The minimum direct gap of crystals of space group P-42m: a search for a given value

The question was which of 13 crystals of space group P-42m had a minimum direct gap of 1.25 eV, within 0.10 eV. The minimum direct gap was calculated for one candidate at a time with PBE in CP2K 2026.2. Before these calculations, the structures had been relaxed using PBEsol.

The table below gives the mean atomic mass of every candidate, which was known beforehand.

| candidate | mean atomic mass (u) |
|---|---|
| Ag8SO3 | 78.6 |
| Zr2HfTiO8 | 44.7 |
| Li8SO3 | 11.3 |
| Cu8SO3 | 49.0 |
| In5CuSe8 | 90.7 |
| TaNbCu6Te8 | 104.7 |
| ScAlGa2N4 | 33.4 |
| ScGa2InN4 | 44.4 |
| Si14GePb | 42.1 |
| ScGaB2N4 | 24.0 |
| Zr3HfO8 | 48.3 |
| Au8SO3 | 138.0 |
| Sc2Ga5InN8 | 41.6 |

Among crystals of space group P-42m, earlier results had shown that a higher mean atomic mass was mostly accompanied by a smaller minimum direct gap. I used this to choose the next candidate. Starting with Zr2HfTiO8, the minimum direct gap was found to be 3.45 eV. As the result lay above the target, TaNbCu6Te8 was taken next for its higher mean atomic mass of 104.7 u, and it gave 1.28 eV. With this result the crystal being looked for had been found, after two runs.